Among 12 crystals that contain barium, one is sought whose density equals 5.48 g/cm³ to within 0.10 g/cm³. Candidates are calculated one by one with SevenNet-0+D3(BJ) in SevenNet.

Listed below is the mean atomic mass, already available, for each candidate.

```
candidate                  mean atomic mass (u)
BaSrZr2O6 (Fm-3m)                         50.34
BaSe (rock salt)                         108.15
BaSrHf2O6 (Cmmm)                          67.79
BaTiO3 (cubic perovskite)                 46.64
Ba2SrZr2Nb2O12 (R-3m)                     48.55
BaSrTi2O6 (Cm)                            41.67
Ba2AlGa3O8 (P3)                           45.63
Ba3Zr2HfO9 (P4/mmm)                       61.13
BaSrCa2F8 (P2/m)                          38.09
BaAl2O4 (P6_322)                          36.47
BaLiF3 (cubic perovskite)                 40.25
Ba3ZrPb2O9 (P-3m1)                        70.77
```

Earlier results for crystals that contain barium show that those with a higher mean atomic mass mostly have a higher density. This guides the choice.

The search starts with Ba3Zr2HfO9, which gives 6.78 g/cm³.

To bring the value down, a candidate with a lower mean atomic mass is taken: BaLiF3, at 40.25 u. The result is 5.15 g/cm³.

A straight line through the two most recent points reaches the target at a mean atomic mass of roughly 44.48 u. The nearest candidate left is Ba2AlGa3O8, at 45.63 u, and its result is 4.76 g/cm³.

Contrary to the expected tendency, Ba2AlGa3O8 lies further from the target than before. The mean atomic mass alone does not decide the outcome, and the search goes on. Since the value is too low, the search moves to a higher mean atomic mass. BaSrZr2O6, with 50.34 u, gives 5.62 g/cm³.

The last two results, taken on a straight line, point to a mean atomic mass near 49.57 u. The next candidate is therefore Ba2SrZr2Nb2O12, at 48.55 u, which gives 5.47 g/cm³.

The result matches the target of 5.48 g/cm³ within the tolerance. This crystal is the one looked for.